Runs with MACE-MPA-0 in MACE determine at which biaxial strain in the (10-10) plane the volume per atom of Be (hcp) equals 7.84 Å³, within 0.02 Å³. We can run calculations only at -1.5, -0.75, 0, +0.75 and +1.5 %.

The search begins at 0 %, with a result of 7.76 Å³. The value so far is too low. Since stretching a crystal usually gives it more volume, the search moves to +1.5 %, which gives 7.93 Å³. A linear estimate from the last two runs puts the target near +0.71 %. We run at +0.75 %, the closest available setting, and obtain 7.84 Å³. With the result inside the tolerance around the target of 7.84 Å³, the search finishes after three runs.

The following table collects every run from this report in the order of execution.

```
strain (%)  volume per atom (Å³)
0                           7.76
1.5                         7.93
0.75                        7.84
```